The aim is to find the strain along [0001] under uniaxial stress at which TaNbVN3 (P3m1) has a density of 10.551 g/cm³ to within 0.010 g/cm³, using LDA in GPAW 26.7.0. We can carry out calculations at -1.5, 0, +1.5 and +3 %, and at no other settings.

The run at +1.5 % comes out at 10.354 g/cm³. So far the result is too low, and stretching a crystal usually lowers its density. That points to 0 %, which gives 10.453 g/cm³. Linearly, the target should lie near -1.5 %. The closest setting available is -1.5 %, and it gives 10.551 g/cm³. That meets the tolerance, and the search finishes after three runs.

The full sequence of runs is set out below in the order in which they were made.

| strain (%) | density (g/cm³) |
|---|---|
| 1.5 | 10.354 |
| 0 | 10.453 |
| -1.5 | 10.551 |